Which of 11 crystals that contain caesium reaches a Young's modulus of 11 GPa within 2 GPa? I address this with MACE-MPA-0 calculations in MACE, one candidate after another. From earlier calculations, I have the following values of volume per atom for the candidates.

```
candidate            structure  volume per atom (Å³)
CsYCdN2                  P-4m2                25.362
Cs4TiSnI12                R-3m                47.527
CsRbK2Nb4O12            I4/mmm                13.771
Cs3CuGe4                  Pmmn                36.493
CsNa2Bi                Heusler                35.420
Cs2PtI6                  Fm-3m                45.969
Cs2GaAgCl6               P-3m1                32.149
Cs2GaAuI6               P4/mmm                41.558
CsErSe3S                  Aem2                28.828
CsRbAl2As2O7              Imm2                19.002
CsPbBr3       cubic perovskite                43.477
```

In earlier results for crystals that contain caesium, candidates with a larger volume per atom mostly showed a lower Young's modulus. I choose the next candidate accordingly.

A first calculation for CsNa2Bi yields 26 GPa.

With the result above the target, I move to Cs3CuGe4, whose volume per atom of 36.493 Å³ is larger. The calculation gives 21 GPa.

The value lies above the target, so I select CsPbBr3, with a larger volume per atom of 43.477 Å³. I find 21 GPa.

Too high. A crystal with a larger volume per atom comes next, namely Cs2PtI6 at 45.969 Å³, which gives 10 GPa.

The value agrees with 11 GPa within the tolerance, so this crystal is the answer to the search.